We require the biaxial strain in the (100) plane that brings the mean nearest-neighbour distance of SrCuO2 (P4/mmm) to 2.081 Å (tolerance 0.003 Å). Runs were made with VASP at the r2SCAN level. Runs are limited to -3.6, -2.4, -1.2 and 0 %, and no intermediate settings are available.

Starting at −2.4 %, the value obtained is 2.090 Å.
The value so far is too high. Since stretching a crystal usually moves its atoms apart, the next setting is −3.6 %, on the side this indicates. It gives 2.075 Å.
No setting meets the tolerance. The target of 2.081 Å lies between the results for −3.6 % and −2.4 %, which are neighbouring settings, but neither is close enough. The nearer is −3.6 %, at 2.075 Å. A straight line between the two results reaches the target at about −3.1 %.